TiNiSi2 (P4/mmm): locating the strain along [001] under uniaxial stress that yields a chosen Fermi velocity

Using PBEsol in Elk, runs on TiNiSi2 (P4/mmm) are made at several values of strain along [001] under uniaxial stress until the Fermi velocity comes to 4.23 ×10⁵ m/s, within 0.01 ×10⁵ m/s. The accessible settings are limited to 0, +1, +2 and +3 %, and the answer is therefore confined to these values.

The initial run at +1 % returned 4.17 ×10⁵ m/s. The value falls short of the target, and one run alone does not indicate the direction. A second run at 0 % gave 4.23 ×10⁵ m/s. The result agrees with the target of 4.23 ×10⁵ m/s within the tolerance, so no further runs are needed. The search took two runs.